The share of Ag replaced by Pt is sought at which the volume per atom of Ag2Au (C2/c) comes to 16.506 Å³, to within 0.060 Å³. Runs use PET-OMat-S with UPET 0.3.1. The entries for this crystal cover 0, 25, 50, 75 and 100 % and no other settings.

The search begins at 100 % with a result of 16.334 Å³. Because the first run, at the end of the range, gave too low a value, all remaining candidates lie on one side. The next is 50 %, with a result of 16.976 Å³. Drawing a straight line through the last two runs puts the target near 87 %. The closest available setting is 75 %, which gives 16.628 Å³. Between the neighbouring settings 75 % and 100 %, the result crosses the target of 16.506 Å³, but both values miss the tolerance. Closest is 75 %, giving 16.628 Å³. A straight line through the two results meets the target at roughly 85 %.